Candidate search for a specified density among crystals that contain cobalt

Among 10 crystals that contain cobalt, a crystal with a density of 8.2 g/cm³, within 0.2 g/cm³, was sought. Candidates were calculated one after another using EAM in LAMMPS.

Values of mean atomic mass, available in advance for all candidates, are listed here.

| candidate | structure | mean atomic mass (u) |
|---|---|---|
| FeCoPd2 | P2/m | 81.9 |
| FeCo2Ni | Pmm2 | 58.1 |
| CoNiCuPt | P4mm | 94.1 |
| AlCoCu2 | R3m | 53.3 |
| CoAg | Pmma | 83.4 |
| FeCo2 | I4/mmm | 57.9 |
| CoCu2Ag3 | P4mm | 84.9 |
| Fe2CoNi2Pd3 | Amm2 | 75.9 |
| Co3Ni3Cu2 | R-3m | 60.0 |
| CoNi6Pt7 | C2/m | 126.9 |

In earlier results for crystals that contain cobalt, a higher density was mostly found where the mean atomic mass was higher. This trend guided the search.

1. The first calculation, for FeCoPd2, gave 10.3 g/cm³.
2. To bring the value down toward the target, Co3Ni3Cu2 was taken next for its lower mean atomic mass of 60.0 u. The result was 8.7 g/cm³.
3. Being too high, the value called for a crystal with a lower mean atomic mass. FeCo2, at 57.9 u, was chosen and gave 8.5 g/cm³.
4. The result was above the target, so the next candidate had a lower mean atomic mass. This was AlCoCu2 (53.3 u), which gave 6.9 g/cm³.

The search ended without a match. Based on the results so far and the rule that guided the search, the wanted crystal was expected to have a mean atomic mass between 53.3 u and 57.9 u, but none of the untried candidates fell in that range. The closest result was that of FeCo2, at 8.5 g/cm³.